The task is to find, among 12 crystals of two elements, one with a maximum zone-centre phonon frequency without LO shift of 318.99 cm⁻¹, within 20.00 cm⁻¹. Candidates are calculated one after another with LDA in VASP 6.6.1. From earlier calculations we already know the volume per atom of every candidate, as the following table shows.

| candidate | volume per atom (Å³) |
|---|---|
| TiCu (P4/nmm) | 13.38 |
| Li2O (antifluorite) | 7.61 |
| AlCu (WC type) | 12.88 |
| BN (zinc blende) | 5.76 |
| ZrO2 (P4_2/nmc) | 10.82 |
| NbN (I4_1md) | 10.50 |
| TaAs (I4_1md) | 16.83 |
| LiF (zinc blende) | 9.31 |
| ZnGa (P4/mmm) | 15.70 |
| CeO2 (I4_1/amd) | 17.35 |
| ZrSe2 (CdI2 type) | 23.50 |
| ZrGe (rock salt) | 19.42 |

Earlier results for crystals of two elements show that those with a larger volume per atom mostly have a lower maximum zone-centre phonon frequency without LO shift, and we use this to guide the choice. ZnGa is the first candidate. Its result is 131.88 cm⁻¹. The value is too low. ZrO2, whose volume per atom is smaller at 10.82 Å³, comes next and gives 662.09 cm⁻¹. From a straight line through the two most recent results, the target corresponds to a volume per atom of about 13.98 Å³. The closest remaining crystal is TiCu (13.38 Å³), with a result of 315.74 cm⁻¹. This crystal meets the target within the tolerance, and no further candidates need to be checked.